### Screening crystals of space group P4/mmm for a target net spin moment per atom

Which of 13 crystals of space group P4/mmm has a net spin moment per atom of 1.6 μB, within 0.1 μB? I calculate the net spin moment per atom with WC in FLEUR, one candidate at a time. The geometries come from a prior relaxation carried out with r2SCAN. For each candidate, the density of states near the Fermi level from earlier calculations is:

| candidate | DOS within 0.2 eV of the Fermi level (states/eV per atom) |
|---|---|
| TaFePb2O6 | 0.306 |
| ZrRuPb2O6 | 0.357 |
| Mn4Al5Co | 0.484 |
| Mn4Ga5Ni | 0.494 |
| Fe3Co2Ni | 1.069 |
| Ba2TiRuO6 | 0.377 |
| Mn4Al5Ni | 0.520 |
| Mn2CoPd | 0.547 |
| FeNi | 0.652 |
| Mn2FeCo | 0.992 |
| Mn4In5Ni | 0.728 |
| Mn2CoPt | 0.527 |
| HfVO4 | 0.382 |

I choose the next candidate using a trend seen earlier for crystals of space group P4/mmm: where the density of states near the Fermi level is higher, the net spin moment per atom is mostly larger as well.

1. For Mn4Ga5Ni, the first candidate, the net spin moment per atom comes out as 1.0 μB.
2. The result is below the target. Next is FeNi, with a higher density of states near the Fermi level of 0.652 states/eV per atom, which gives 1.6 μB.

This crystal meets the target, and I end the search.